At which strain along [001] under uniaxial stress does Mg2SiSnN4 (I-4) attain a minimum direct gap of 2.30 eV within 0.01 eV? I address this question with PBE in the unnamed code. I could only run calculations at -1.6, -0.8, 0, +0.8 and +1.6 %, so the answer is restricted to these settings.

The initial run at 0 % gives a value of 2.32 eV.

This is too high, and a single run does not show which direction to take, so I run a second calculation at +0.8 %. It gives 2.30 eV. This is close enough to 2.30 eV to meet the tolerance, and I stopped there.